# Matching a wanted bulk modulus within crystals that contain magnesium

The question here is which of 15 crystals that contain magnesium has a bulk modulus of 45.16 GPa, within 2.00 GPa. We calculate the bulk modulus for one candidate at a time, using MACE-MPA-0 in MACE 0.3.16. We start from results that are already available. Earlier calculations give the following values of volume per atom for the candidates.

| candidate | structure | volume per atom (Å³) |
|---|---|---|
| MgPb2Se2S | Immm | 26.42 |
| Na2MgSi2O6 | R-3 | 12.45 |
| MgCdO2 | P-4m2 | 14.46 |
| Mg6Cd2Hg2TeSeS8 | Pm | 25.96 |
| Mg3SnSe4 | Pm-3m | 22.94 |
| MgZnTe2 | R3m | 32.22 |
| MgZn4CuO6 | P3m1 | 12.27 |
| MgZnGeS4 | Imma | 19.99 |
| MgF2 | rutile | 11.42 |
| Mg3ZnHg2Se6 | P1 | 27.75 |
| MgZn3Se4 | Cm | 24.64 |
| MgMn2CdO4 | Pm | 14.32 |
| Mg2ZnCuO4 | Pm | 12.72 |
| MgZn3F8 | Immm | 12.06 |
| Mg4GeSnO8 | P3m1 | 12.00 |

In crystals that contain magnesium, as earlier results show, the bulk modulus mostly decreases as the volume per atom becomes larger. This served as our guide in the search. First we calculate MgMn2CdO4 and obtain 94.41 GPa. Since the value is too high, the next choice is Mg3ZnHg2Se6, with a larger volume per atom of 27.75 Å³. Its result is 44.38 GPa. Since this crystal meets the target, we stop here.